### Targeting a given maximum zone-centre phonon frequency without LO shift within crystals of space group P-6m2

The search covers 9 crystals of space group P-6m2, looking for a maximum zone-centre phonon frequency without LO shift of 763.78 cm⁻¹ with a tolerance of 20.00 cm⁻¹. Each candidate is calculated separately with HSE06 in the unnamed plane-wave code. The following table collects the volume per atom of each candidate from earlier calculations.

```
candidate   volume per atom (Å³)
V2W3C5                     9.807
Sr2NiCuP2                 20.334
Sr2NiCuAs2                22.046
Sr2NiCuSb2                25.852
TaNi6Si4                  11.647
Ta3MoN4                   10.474
Nb4Se3S                   17.000
NbRuGe                    15.132
Ta2W3C5                   10.694
```

The choice is guided by earlier results for crystals of space group P-6m2: in these, a larger volume per atom mostly comes with a lower maximum zone-centre phonon frequency without LO shift.

First, Nb4Se3S is calculated, giving a maximum zone-centre phonon frequency without LO shift of 380.95 cm⁻¹. The next candidate, V2W3C5, has a smaller volume per atom of 9.807 Å³, chosen because the last result was too low. Its result is 764.69 cm⁻¹. With this result the crystal sought is found, and no further candidates are examined.